A screen of films that contain potassium for a chosen ionisation energy

We search 13 films that contain potassium for one with an ionisation energy of 3.594 eV to within 0.100 eV, running r2SCAN calculations in VASP 6.6.1 one candidate at a time. The crystal structures were relaxed beforehand with PBEsol.

From earlier calculations we already know the band gap of each candidate:

```json
[
  {"candidate": "K3S2Cl3O7(010)", "crystal structure": "–", "film": "8 Å, S at the surface", "band gap (eV)": 3.80},
  {"candidate": "KGdS2(11-20)", "crystal structure": "R-3m", "film": "8.1 Å", "band gap (eV)": 2.60},
  {"candidate": "CsKCl2(110)", "crystal structure": "–", "film": "9 Å, Cs at the surface", "band gap (eV)": 4.68},
  {"candidate": "Cs2RbKS6(010)", "crystal structure": "Cm", "film": "15.3 Å", "band gap (eV)": 1.74},
  {"candidate": "K2Sn2SbAs(10-10)", "crystal structure": "–", "film": "7 Å, Sb at the surface", "band gap (eV)": 0.45},
  {"candidate": "K2Na3Cl5(001)", "crystal structure": "–", "film": "14 Å, K at the surface", "band gap (eV)": 5.48},
  {"candidate": "KBiS2(11-20)", "crystal structure": "–", "film": "10 Å, K at the surface", "band gap (eV)": 1.47},
  {"candidate": "K2PdO2(010)", "crystal structure": "Immm", "film": "5.3 Å", "band gap (eV)": 0.29},
  {"candidate": "K2Sn2AsP(10-10)", "crystal structure": "–", "film": "7 Å, P at the surface", "band gap (eV)": 0.51},
  {"candidate": "KMgSb(10-10)", "crystal structure": "P6_3mc", "film": "4.2 Å", "band gap (eV)": 1.23},
  {"candidate": "CsKBr2(11-20)", "crystal structure": "–", "film": "7 Å, Cs at the surface", "band gap (eV)": 4.60},
  {"candidate": "KMg3Tl2Bi3(100)", "crystal structure": "–", "film": "7 Å, Tl at the surface", "band gap (eV)": 0.47},
  {"candidate": "KZnP(11-20)", "crystal structure": "–", "film": "8 Å, K at the surface", "band gap (eV)": 1.82}
]
```

We let earlier results for films that contain potassium guide the choice. In those, the ones with a larger band gap mostly have a higher ionisation energy.

The first candidate is CsKBr2(11-20), with an ionisation energy of 5.681 eV. We need to come down, so we try a smaller band gap: Cs2RbKS6(010) at 1.74 eV, which gives 4.633 eV. That is too high, so the next candidate should have a smaller band gap: K2PdO2(010), with 0.29 eV. It gives 1.483 eV. A straight line through the last two results puts the target at a band gap of about 1.26 eV. Of the crystals left, KMgSb(10-10) comes nearest, at 1.23 eV, and gives 3.561 eV. That lies close enough to 3.594 eV, so this is the crystal the search was meant to find.